# Screening crystals with the rutile structure for a target lattice parameter a

Which of 12 crystals with the rutile structure has a lattice parameter a of 5.44 Å, within 0.08 Å? The candidates are calculated one by one with SevenNet-l3i5 in SevenNet. The table below lists the candidates together with their mean atomic masses, which are already known.

```
candidate	mean atomic mass (u)
RuSn2	112.83
MgH2	8.77
ZrO2	41.07
GeO2	34.88
PtO2	75.69
Ti2N	36.58
RhO2	44.97
TeO2	53.20
CdF2	50.14
CaBr2	66.63
Zr2N	65.48
MnF2	30.98
```

The choice is guided by earlier results for crystals with the rutile structure, in which those with a higher mean atomic mass mostly also have a larger lattice parameter a.

The first crystal calculated is MgH2, with the result 4.52 Å. With the value too low, Ti2N is chosen next for its higher mean atomic mass of 36.58 u. Its result is 4.96 Å. A straight line through the last two results puts the target at a mean atomic mass of about 66.92 u. CaBr2 comes nearest among those left, at 66.63 u. It gives 6.86 Å. A straight line through the last two results puts the target at a mean atomic mass of about 44.17 u. Of those left, RhO2 comes nearest (44.97 u), and it gives 4.56 Å. A straight line through the last two results puts the target at a mean atomic mass of about 53.26 u. Of the remaining candidates, TeO2 comes nearest (53.20 u), and it gives 5.09 Å. A straight line through the last two results puts the target at a mean atomic mass of about 58.63 u. Of the remaining candidates, Zr2N comes nearest (65.48 u), and it gives 5.44 Å. The target is reached with Zr2N, whose calculated value is 5.44 Å, after six runs.